For TaSnS4 (single layer) I look for the share of S replaced by Se that brings the work function to 5.302 eV, give or take 0.006 eV, using PBE in GPAW 26.7.0. I did not relax the structures with the method used for these numbers. They were relaxed with PBEsol first. I can only run the calculations at 0, 37.5, 50 and 100 %.

At 100 % the first run gives 5.220 eV. My first run was at one end of the range of settings, and its value came out too low. That leaves only settings on one side, so I ran 37.5 % next. It gives 5.303 eV. That is within the tolerance, so I stop here after two runs.